This search goes through 11 crystals with the rock-salt structure for a bulk modulus of 36.64 GPa, within 3.00 GPa. r2SCAN+D3(BJ) calculations in VASP treat one candidate at a time. Known values of the mean nearest-neighbour distance, from earlier calculations:

```
candidate  mean nearest-neighbour distance (Å)
CaO                                     2.3939
InTe                                    3.0941
SrSe                                    3.1200
CdSe                                    2.8280
CuTe                                    2.7091
SrO                                     2.5746
SrTe                                    3.3341
SnSb                                    3.0477
SrS                                     3.0070
MgO                                     2.0870
SnAs                                    2.8544
```

For crystals with the rock-salt structure, earlier results link a larger mean nearest-neighbour distance to a lower bulk modulus in most cases, which helps pick the next candidate.

The search starts with SnSb, which gives 62.11 GPa.

The result exceeds the target, so a crystal with a larger mean nearest-neighbour distance follows. SrTe, with 3.3341 Å, gives 36.43 GPa.

A match. Search finished after two runs.